## Search over strain along a shortest lattice vector under uniaxial stress for a target mean nearest-neighbour distance in HfSnSe4 (single layer)

For HfSnSe4 (single layer), we searched for the strain along a shortest lattice vector under uniaxial stress at which the mean nearest-neighbour distance equals 2.694 Å to within 0.001 Å, using PBE as implemented in GPAW. Runs could be performed only at -2, -1, 0, +1 and +2 %.

A first run at 0 % gives 2.704 Å. At this point the value is too high. It is known that stretching a crystal usually moves its atoms apart. Following this, we chose −2 %, which gives 2.694 Å. With this, the target of 2.694 Å is met within the tolerance, and the search is finished after two runs.